**Pressure as a handle on the band gap of YNbO4 (Cmmm)**

Which pressure gives YNbO4 (Cmmm) a band gap of 4.29 eV, within 0.01 eV? Calculations with HSE06@PBE in GPAW 26.7.0 will tell us. One thing to keep in mind is that the structures were relaxed beforehand with a different method, r2SCAN. Our options for the calculation are 0, 3, 6 and 12 GPa. Any answer has to be one of these.

We start at 6 GPa and get 4.35 eV. The result is too high. To find out which way to go, we need a second point, taken at 3 GPa, and it comes out at 4.32 eV. A linear estimate from the last two runs points to about 0.0 GPa. Taking the nearest available setting, 0 GPa, we get 4.29 eV. That is within the tolerance, so we stop.